### CoRhAs (P-62m): setting the volume per atom by changing the pressure

At which pressure does the volume per atom of CoRhAs (P-62m) reach 13.11 Å³, within 0.02 Å³? Calculations with PBEsol in VASP answer this. Only the values 0, 2, 4 and 6 GPa can be sampled in the calculations.

The search begins at 0 GPa, which gives 13.37 Å³. The value so far is too high. We know that pressure lowers the volume per atom. The next run therefore used 4 GPa. It gave 13.12 Å³. The result is within the tolerance, so the search stops. In total we made two runs.